**ZnGeO3 (R3c): finding the biaxial strain in the (0001) plane that gives a chosen in-plane stress**

Which biaxial strain in the (0001) plane brings the in-plane stress of ZnGeO3 (R3c) to 8.556 GPa, within 0.900 GPa? Calculations with PBEsol, carried out in VASP 6.6.1, settle this. Calculations can be run only at the settings -2, -1, +1 and +2 %.

The first run, at −1 %, gives −4.863 GPa.

At this stage the value is too low. Because more stretching needs more tensile stress, the search moves to +2 %. The result is 8.736 GPa.

The tolerance is satisfied. The search therefore ends.